The task is to find, among 11 crystals of two elements, a crystal whose mean nearest-neighbour distance is 2.78 Å to within 0.03 Å. Each candidate is calculated in turn with PW91, using Quantum ESPRESSO. We can use the mean atomic mass, which is already known for all candidates, and which the table below lists.

```json
[
  {"candidate": "NbCu", "structure": "NiAs type", "mean atomic mass (u)": 78.2},
  {"candidate": "Pd3Sn", "structure": "Cu3Au type", "mean atomic mass (u)": 109.5},
  {"candidate": "CoSi", "structure": "P2_13", "mean atomic mass (u)": 43.5},
  {"candidate": "BaC2", "structure": "P6/mmm", "mean atomic mass (u)": 53.8},
  {"candidate": "CdSe", "structure": "wurtzite", "mean atomic mass (u)": 95.7},
  {"candidate": "InRh", "structure": "CsCl type", "mean atomic mass (u)": 108.9},
  {"candidate": "RuOs", "structure": "WC type", "mean atomic mass (u)": 145.6},
  {"candidate": "BaAs2", "structure": "P6/mmm", "mean atomic mass (u)": 95.7},
  {"candidate": "Nb3Bi", "structure": "Pm-3n", "mean atomic mass (u)": 121.9},
  {"candidate": "BN", "structure": "zinc blende", "mean atomic mass (u)": 12.4},
  {"candidate": "VAl3", "structure": "I4/mmm", "mean atomic mass (u)": 33.0}
]
```

The choice of candidates is guided by earlier results for crystals of two elements, in which a higher mean atomic mass mostly comes with a larger mean nearest-neighbour distance. The first candidate is CdSe, and the calculation gives 2.68 Å. The result lies below the target. Following the rule of thumb, we pick a crystal whose mean atomic mass is higher, namely InRh (108.9 u), and obtain 2.80 Å. This is the crystal we wanted, found after two runs.